## A search over biaxial strain in the (111) plane for a chosen mean nearest-neighbour distance of RbZnF3 (cubic perovskite)

Calculations with PBE in CP2K were used to determine at which biaxial strain in the (111) plane the mean nearest-neighbour distance of RbZnF3 (cubic perovskite) came to 2.2853 Å, within 0.0005 Å. The calculations were restricted to the settings 0, +0.5, +1 and +1.5 %, and no other values were accessible.

Starting at +1 %, the first result was 2.2816 Å. Because stretching a crystal usually moves its atoms apart, and the value obtained so far was too low, the appropriate next setting was +1.5 %. It gave 2.2850 Å. That value was close enough to 2.2853 Å, and no further runs were made. In total the search took two runs.